The question was which share of Pd replaced by Pt brings the density of ScPdSb (half-Heusler) to 9.41 g/cm³, give or take 0.10 g/cm³. I answered it with r2SCAN runs in the unnamed code. We can only run it at 0, 25, 50, 75 and 100 %.

I started at 50 %. That gave 8.24 g/cm³. The value was too low. With one point I didn't know the direction, so I tried 100 %. That gave 9.38 g/cm³. This lies within the tolerance of the target. The search took two runs.